So here's the problem: for ZnS (zinc blende), what biaxial strain in the (001) plane gives a strain normal to the plane of 0.591 %, to within 0.100 %? We'll work it out with PBEsol calculations in GPAW. Runs exist for -1, -0.5, +0.5 and +1 %. Those are the only settings we can pick from.

At -1 %, the first calculation comes out at 1.208 %. The current value is too high. It is known that a crystal that is stretched in a plane usually gets thinner across it. Following that, the next setting is -0.5 %, with a result of 0.606 %. Since this is within the tolerance of the target value, there is no need for another run.